## Selecting one of the crystals of four elements by entropy at 298 K

The aim was to find, among 15 crystals of four elements, one whose entropy at 298 K is 21 J/(K·mol of atoms) to within 1 J/(K·mol of atoms). I used PET-OMAD-S in UPET 0.3.1 and calculated one candidate at a time.

Values of the mean nearest-neighbour distance from earlier calculations are available for all candidates. They are listed here.

```
candidate           mean nearest-neighbour distance (Å)
AlGa2InP4 (P-4m2)                                2.3876
Sc2NiPdSb2 (P-4m2)                               2.6473
BaMg2BiAs (C2/m)                                 2.8910
LuNi2B2C (I4/mmm)                                1.8318
LuBi2ClO4 (P4/mmm)                               2.3724
SrCaBrN (P2/m)                                   2.6517
InCu3Rh2O6 (C2/m)                                1.8856
CaAgTeF (P4/nmm)                                 2.6273
Li2MgZnAs2 (P-4m2)                               2.5950
BaGaSiH (P3m1)                                   2.1268
GaInCu2Se4 (I-4)                                 2.4201
Na2LiY3S6 (C2/m)                                 2.7372
LaNi2B2C (I4/mmm)                                1.8865
BaGaGeH (P3m1)                                   2.1412
Al2GaSbAs2 (I-4m2)                               2.5051
```

For crystals of four elements, earlier results indicate that a larger mean nearest-neighbour distance mostly goes with a higher entropy at 298 K, and I chose the candidates with this in mind.

For the first candidate, LuBi2ClO4, the entropy at 298 K is 27 J/(K·mol of atoms).

Too high, so I looked for a smaller mean nearest-neighbour distance and took BaGaGeH (2.1412 Å). The result is 32 J/(K·mol of atoms).

Against the rule of thumb, BaGaGeH took the result further from the target. The mean nearest-neighbour distance alone does not decide the outcome, and the search goes on. Since the result is too high, the next candidate has a smaller mean nearest-neighbour distance. I chose LuNi2B2C (1.8318 Å), which gives 21 J/(K·mol of atoms).

This crystal is the one I was looking for.